**Choice of a crystal with a prescribed effective hole mass from crystals of four elements**

The question here is which of 9 crystals of four elements has an effective hole mass of 1.82 mₑ, within 0.07 mₑ. I calculated the effective hole mass for one candidate at a time with mBJ in VASP. The crystal structures were relaxed beforehand with a different method, HSE06.

I list below the minimum direct gap of the candidates, as known from earlier calculations.

| candidate | minimum direct gap (eV) |
|---|---|
| BeCdSi2As4 (I-4) | 1.8 |
| YSc2InN4 (P4mm) | 1.4 |
| Ga4InSb4P (I-4) | 0.9 |
| LiAl2AgSe4 (I-4) | 3.2 |
| MgNbVO6 (Cm) | 3.2 |
| CdCu2SiTe4 (I-42m) | 1.0 |
| LiAl2AgS4 (I-4) | 4.1 |
| Sc2AlInN4 (P4mm) | 1.4 |
| Cd2Si2AsP3 (C2) | 2.0 |

Earlier results show a tendency among crystals of four elements: a larger minimum direct gap mostly goes with a larger effective hole mass. This served as a guide for the choice.

I began with BeCdSi2As4, which gave 0.27 mₑ. To bring the value up, I chose LiAl2AgS4, whose minimum direct gap is larger at 4.1 eV. Its result was 2.04 mₑ. As the result was above the target, the next candidate needed a smaller minimum direct gap. LiAl2AgSe4, with 3.2 eV, gave 1.79 mₑ. This crystal is the one that was sought, and the search ended after three runs.